Finding the pressure that gives ZnHgS2 (P3m1) the wanted mean nearest-neighbour distance

We're searching for the pressure that gives ZnHgS2 (P3m1) a mean nearest-neighbour distance of 2.361 Å, plus or minus 0.002 Å, by running PBEsol in VASP at several settings. The set of possible runs is limited to 0, 1, 2 and 3 GPa.

The first run, at 0 GPa, gives 2.378 Å. The value so far is too high. We know that pressure usually brings the atoms closer together, so the next setting should lie on the side that corrects this. That points to 2 GPa, which gives 2.355 Å. We've bracketed the target between 0 GPa and 2 GPa. So we go to 1 GPa, between the two, and get 2.366 Å. Here we run out of settings. The target, 2.361 Å, falls between the results for 1 GPa and 2 GPa, which sit next to each other in the list, yet both miss the tolerance. The nearest is 1 GPa with 2.366 Å, and a linear estimate between them puts the target at roughly 1.5 GPa.